Finding a crystal with a wanted shear modulus among crystals that contain germanium

I searched 11 crystals that contain germanium for a shear modulus of 38.20 GPa, allowing 3.00 GPa. The calculations were made with LDA in VASP, one candidate after another.

The table below lists the formation energy of each candidate, as known from earlier calculations.

| candidate | structure | formation energy (eV/atom) |
|---|---|---|
| SiGeO4 | Cmmm | -2.61 |
| GeSnS2 | Cm | -0.42 |
| Si4GeSn5 | Imm2 | 0.11 |
| HfPtGe | half-Heusler | -1.01 |
| Hf2GeSnO8 | Immm | -2.97 |
| SiGe | P3m1 | 0.03 |
| GeSn | zinc blende | 0.03 |
| Mg8SiGe3 | Pm-3m | -0.28 |
| NaAlGe | half-Heusler | -0.09 |
| SiGeSn2 | Pmm2 | 0.11 |
| ZrGe2SnO6 | P4/mmm | -1.87 |

Among crystals that contain germanium, a higher formation energy has mostly gone together with a lower shear modulus in earlier results, and this guided the search. The search began with Mg8SiGe3, which gave 45.00 GPa. The result being too high, the next candidate was NaAlGe, which has a higher formation energy (-0.09 eV/atom). It gave 36.84 GPa. The search can stop here, as this crystal matches the target value, 38.20 GPa.